The goal is a minimum direct gap of 2.03 eV, within 0.30 eV. We test 14 crystals with the zinc-blende structure one by one, using TPSS in VASP.

The volume per atom of the candidates, from earlier calculations, is listed below.

| candidate | volume per atom (Å³) |
|---|---|
| CdS | 26.13 |
| SiC | 10.39 |
| BAs | 13.90 |
| GaN | 11.63 |
| BN | 5.96 |
| InP | 26.34 |
| AlN | 10.55 |
| CdSe | 29.81 |
| BeO | 6.96 |
| AlAs | 23.24 |
| SiGe | 21.85 |
| AlP | 20.69 |
| GaAs | 23.31 |
| GaP | 20.60 |

The choice follows a trend from earlier results for crystals with the zinc-blende structure: where the volume per atom is larger, the minimum direct gap is mostly smaller. For SiGe, the first candidate, the minimum direct gap is 1.62 eV. Since this is too low, a crystal with a smaller volume per atom is taken next: GaP, with a volume per atom of 20.60 Å³, which gives 1.87 eV. This crystal matches the target of 2.03 eV. No further candidates are needed.